# A numerical search through crystals that contain tellurium for a wanted effective hole mass

Aim: a crystal among 13 crystals that contain tellurium with an effective hole mass of 0.18 mₑ, within 0.03 mₑ. Method: r2SCAN in GPAW, one candidate at a time.

From earlier calculations I already have the minimum direct gap for every candidate:

| candidate | structure | minimum direct gap (eV) |
|---|---|---|
| Ba2ZnTeO6 | Fm-3m | 1.603 |
| AlAgSnTe4 | I-4 | 1.218 |
| Mg3Hg3Te5Se | P3m1 | 0.721 |
| ZnHgSnTe3 | Cm | 1.303 |
| Ge2PbTe2Se | P3m1 | 0.950 |
| MgSnTeSe | P3m1 | 0.506 |
| RbKTe3 | Cmc2_1 | 0.882 |
| CaTe | rock salt | 3.078 |
| ZnPb2Te2Se | P3m1 | 1.188 |
| Ge2Sn2Te3Se | Cm | 0.605 |
| Cd4Te3S | Cm | 0.813 |
| Ca3Te2Se | P-6m2 | 2.934 |
| ZnCd4HgTe6 | Pm | 0.880 |

Among crystals that contain tellurium, a larger minimum direct gap has mostly gone with a larger effective hole mass in earlier results. I let this guide my choice.

1. The first candidate is Cd4Te3S, which gives 0.25 mₑ.
2. The last value is too high. I continue with Ge2Sn2Te3Se, whose minimum direct gap of 0.605 eV is smaller, and get 0.25 mₑ.
3. With the result above the target, I go to a smaller minimum direct gap and calculate MgSnTeSe (0.506 eV). It gives 0.15 mₑ.

That matches the target of 0.18 mₑ within the tolerance, and I stop after three runs.